Among 9 crystals that contain zirconium, a crystal with a density of states near the Fermi level of 0.83 states/eV per atom (tolerance 0.02 states/eV per atom) is sought. Each candidate is calculated separately with vdW-DF3-opt1 in Quantum ESPRESSO.

The candidates and their mean nearest-neighbour distance, as obtained in earlier calculations:

| candidate | mean nearest-neighbour distance (Å) |
|---|---|
| ZrCoGe2 (P4/nmm) | 2.54 |
| ZrNiGe2 (P4/nmm) | 2.56 |
| ZrCuGe2 (P4/nmm) | 2.60 |
| ZrPtGe2 (P4/nmm) | 2.70 |
| Zr2Nb4C3 (P-3m1) | 2.21 |
| ZrCuN2 (P3m1) | 2.01 |
| ZrNi2Sn (P6_3/mmc) | 2.60 |
| Zr2TaGe6 (C222) | 2.71 |
| ZrAlNi2 (P6_3/mmc) | 2.50 |

For crystals that contain zirconium, earlier results indicate that mean nearest-neighbour distance and density of states near the Fermi level mostly move in opposite directions: a larger mean nearest-neighbour distance goes with a lower density of states near the Fermi level. This relation is used to select candidates. Starting with ZrPtGe2, the calculation yields a density of states near the Fermi level of 0.50 states/eV per atom. Below target. Selecting a smaller mean nearest-neighbour distance: ZrAlNi2, mean nearest-neighbour distance 2.50 Å, result 0.71 states/eV per atom. The value is too low. Zr2Nb4C3, with its smaller mean nearest-neighbour distance of 2.21 Å, is calculated next and yields 0.82 states/eV per atom. The search is complete: the crystal sought has been identified after three runs.